The aim is a mean nearest-neighbour distance of 1.965 Å for Ga2CO (P3m1), within 0.002 Å, and the pressure needed for it is determined by calculation (PBEsol, SIESTA 5.4.2). Runs are possible at 0, 2.5, 5, 7.5 and 10 GPa and at no other settings.

A first run was made at 0 GPa, giving 1.978 Å.

The result so far is too high. Given that pressure usually brings the atoms closer together, the appropriate next setting is 2.5 GPa, and the value obtained with it is 1.968 Å.

The direction of the last step was correct, but it did not go far enough. At 5 GPa, further on, 1.959 Å was obtained.

No available setting meets the tolerance. The results for the neighbouring settings 2.5 GPa and 5 GPa enclose the target of 1.965 Å, and the closer of the two is obtained with 2.5 GPa, at 1.968 Å. Linear interpolation between them places the target at about 3.3 GPa.